We seek the strain along [110] under uniaxial stress for which the band gap of SiC (zinc blende) equals 1.18 eV within 0.01 eV. The calculations are done with PBE+D3(BJ) using VASP 6.6.1. Runs were possible only at the settings -2.4, -1.6, -0.8 and 0 %.

At 0 %, the calculation yields 1.35 eV.

Since the first setting lies at one end of the range, a result that is too high leaves only one side open. The search moves to -1.6 %. This run gives 1.18 eV. The result falls within the tolerance. In total, the search took two runs.